Screening films that contain tin for a target surface energy

This brief records a search among 13 films that contain tin for a surface energy of 0.533 J/m² (tolerance 0.040 J/m²). Each candidate is calculated in turn with SevenNet at the SevenNet-0 level.

For each candidate, the mean nearest-neighbour distance has already been calculated. These values are as follows.

```
candidate	crystal structure	film	mean nearest-neighbour distance (Å)
SnO2(100)	rutile	7.1 Å	2.051
Ni2AuSn(110)	Heusler	6.6 Å	2.607
SnPb3Te3Se(110)	P4/mmm	9.7 Å	3.085
HgSnCO(11-20)	R3m	10.9 Å	2.088
Cu2AgAuSn2(100)	I4mm	6.3 Å	2.691
Mg2SiSnN4(100)	I-4	4.7 Å	1.896
MgNi2Sn(110)	Heusler	6.5 Å	2.567
MgSnPbSe3(11-20)	P3m1	6.2 Å	2.708
Sn4PbTe4Se(100)	I4/mmm	4.4 Å	2.949
SnGeSiC(11-20)	P3m1	5.6 Å	2.064
Ni3CuSn2(11-20)	P-6m2	4.3 Å	2.541
Sn2Pb3Se3S2(11-20)	R-3m	4.3 Å	2.723
ZnSnO3(0001)	R-3	4.8 Å	1.953
```

For films that contain tin, previous results indicate that the surface energy is mostly lower where the mean nearest-neighbour distance is larger. The choice of candidates is guided accordingly.

SnO2(100) is calculated first. Its surface energy is 1.031 J/m². Since the value exceeds the target, the next candidate has a larger mean nearest-neighbour distance. This is Ni3CuSn2(11-20) (2.541 Å), which yields 0.644 J/m². On a linear estimate from the last two results, a mean nearest-neighbour distance of roughly 2.682 Å is required. The nearest remaining candidate is Cu2AgAuSn2(100), at 2.691 Å, which yields 0.629 J/m². The result is too high, so a crystal with a larger mean nearest-neighbour distance is taken next: Sn2Pb3Se3S2(11-20), with a mean nearest-neighbour distance of 2.723 Å. It gives 0.117 J/m². The result is too low, so a crystal with a smaller mean nearest-neighbour distance is taken next: MgSnPbSe3(11-20), with a mean nearest-neighbour distance of 2.708 Å. It gives 0.360 J/m². Result: no crystal found. Judging by the results so far and the rule that guided the search, the mean nearest-neighbour distance of the sought crystal is expected to lie between 2.691 Å and 2.708 Å. No untried candidate lies in this interval. The closest result was 0.629 J/m², for Cu2AgAuSn2(100).